Tuning the minimum direct gap of BN (wurtzite) by biaxial strain in the (0001) plane

The biaxial strain in the (0001) plane that brings the minimum direct gap of BN (wurtzite) to 8.22 eV ± 0.01 eV is sought, using LDA in GPAW. Before the calculations, each structure was relaxed with PBE. Runs are possible only at -0.75, 0, +0.75 and +1.5 %.

Run 1 is at +1.5 %: 7.95 eV. The opening run at the end of the available range fell short of the target. With one side excluded, +0.75 % is tried next. It gives 8.06 eV.

A straight-line estimate gives about -0.34 %. The nearest setting, 0 %, yields 8.16 eV. From a straight line through the last two points, the target lies near -0.45 %. At -0.75 %, the nearest setting, the result is 8.22 eV. That meets the target within the tolerance. The search stops here after four runs.